At which biaxial strain in the (110) plane does the mean nearest-neighbour distance of YO (zinc blende) reach 2.285 Å, within 0.002 Å? Calculations with PBE in SIESTA are used to answer this. Calculations are available at -2, -1, 0, +1 and +2 % and at no other settings.

At 0 %, the starting point, the result is 2.289 Å.

With the current result too high, the next step follows from the fact that stretching a crystal usually moves its atoms apart. That step is -2 %, and its value is 2.272 Å.

The runs at -2 % and 0 % fall on either side of the target. Accordingly, the next run is placed at -1 %, and it yields 2.279 Å.

Although the results for the neighbouring settings -1 % and 0 % enclose the target of 2.285 Å, both remain outside the tolerance. The best of them is 0 %, which gives 2.289 Å. By linear interpolation the target would be reached at about -0.4 %.